The band gap across crystals that contain oxygen and the crystal closest to a target

Which of these 12 crystals that contain oxygen has a band gap of 4.285 eV, within 0.070 eV? We calculate the band gap one candidate at a time with PBEsol+D3 in SIESTA. The atoms sit where a prior PBEsol relaxation put them.

The mean atomic mass of each candidate is already known and listed here.

| candidate | structure | mean atomic mass (u) |
|---|---|---|
| SiGeO4 | P1 | 27 |
| GaBiO3 | R3c | 65 |
| La3Al3N2O6 | Cm | 44 |
| LuGa2InO6 | R3 | 53 |
| SiO2 | Ima2 | 20 |
| Sr3LiSbO6 | R-3c | 44 |
| GeO2 | P6_222 | 35 |
| GeO2 | P1 | 35 |
| SrCaO4 | C2/m | 32 |
| Ge2CO6 | C222 | 28 |
| SiGe3O8 | P1 | 31 |
| BaCaO4 | P2_1/c | 40 |

We can use what is known for crystals that contain oxygen. In earlier results, those with a higher mean atomic mass mostly had a smaller band gap, so that is how we pick.

First up is SiGe3O8, which gives 3.916 eV. That is too low, so the next pick has a lower mean atomic mass: SiGeO4, at 27 u. It gives 4.287 eV. This is the crystal we were after, found after two runs.